Using PET-OMat-S in UPET 0.3.1, the mean nearest-neighbour distance is calculated for one candidate after another, in order to find which of 10 crystals that contain nitrogen reaches 1.850 Å within 0.010 Å. The following table gives the mean atomic mass of all candidates, as known beforehand.

<table>
<tr><th>candidate</th><th>mean atomic mass (u)</th></tr>
<tr><td>Ti2Nb3N5 (I4/mmm)</td><td>44.4</td></tr>
<tr><td>LiAg2BN2 (I4/mmm)</td><td>43.6</td></tr>
<tr><td>HfWN2 (P-3m1)</td><td>97.6</td></tr>
<tr><td>Ga2PN (P-3m1)</td><td>46.1</td></tr>
<tr><td>ZrTaCN (R3m)</td><td>74.5</td></tr>
<tr><td>HfSi5N8 (R-3m)</td><td>30.8</td></tr>
<tr><td>Hf2SiN3 (C2/m)</td><td>71.2</td></tr>
<tr><td>Al2GaAsN4 (I-42m)</td><td>31.8</td></tr>
<tr><td>Cr4C3N (Pm-3m)</td><td>32.3</td></tr>
<tr><td>Cr4MoN5 (P-6m2)</td><td>37.4</td></tr>
</table>

Among crystals that contain nitrogen, a higher mean atomic mass has in earlier results mostly gone with a larger mean nearest-neighbour distance, and the search is guided accordingly. Starting with ZrTaCN, the calculated mean nearest-neighbour distance is 2.241 Å. As the value exceeds the target, the next candidate should have a lower mean atomic mass. This is Al2GaAsN4, at 31.8 u, which gives 1.960 Å. The result lies above the target. The next choice is therefore HfSi5N8, whose mean atomic mass of 30.8 u is lower. Its result is 1.853 Å. As this agrees with the target value of 1.850 Å within the tolerance, this crystal is the one sought.